Calculations with G0W0@PBE, performed in VASP, were used to establish at which pressure the band gap of SrF2 (fluorite) came to 11.04 eV within a tolerance of 0.05 eV. The calculations used structures that had previously been relaxed with PBEsol. Runs were possible only at the following settings: 0, 5, 10, 15 and 20 GPa.

The first run, at 0 GPa, gave 10.22 eV. Since the first run already lay at an end of the range and fell below the target, the remaining choices lay on a single side. The search moved to 10 GPa, where the result was 10.79 eV. From a linear estimate based on the last two runs, the target was expected at about 14.4 GPa. The next run, at 15 GPa, gave 11.01 eV. As this was within the tolerance, the search stopped at that point.